Among 10 films with (010) faces, one with an ionisation energy of 5.418 eV, within 0.100 eV, is sought. Candidates are calculated one at a time with LDA in Quantum ESPRESSO.

The table lists the mean nearest-neighbour distance of each candidate, as obtained in earlier calculations.

```
candidate	crystal structure	film	mean nearest-neighbour distance (Å)
TiO2(010)	Pnma	7.4 Å	1.7975
LaYSc2O6(010)	Cm	3.4 Å	2.0023
Li3Zn2SbO6(010)	C2/m	13.4 Å	1.9971
KNO3(010)	Pnma	7.9 Å	1.5254
ZrTiO4(010)	Pc	4.9 Å	1.8858
Si2GeN4(010)	P2_1/m	7.4 Å	1.6957
ZrHfO4(010)	Pc	5.0 Å	1.9902
HfTiO4(010)	Pc	4.9 Å	1.8861
Al2Ga3P5(010)	Cm	5.7 Å	2.3189
ScInN2(010)	Pmmn	4.5 Å	2.1822
```

For films with (010) faces, earlier results link a larger mean nearest-neighbour distance mostly to a lower ionisation energy. The search uses this to choose candidates. Starting with ScInN2(010) gives 4.378 eV. Since the value is too low, the search moves to a smaller mean nearest-neighbour distance: Li3Zn2SbO6(010) (1.9971 Å), giving 5.925 eV. A straight line through the last two results puts the target at a mean nearest-neighbour distance of about 2.0578 Å. Of those left, LaYSc2O6(010) comes nearest (2.0023 Å) and gives 5.456 eV. The result is within the tolerance, and this crystal is the one sought.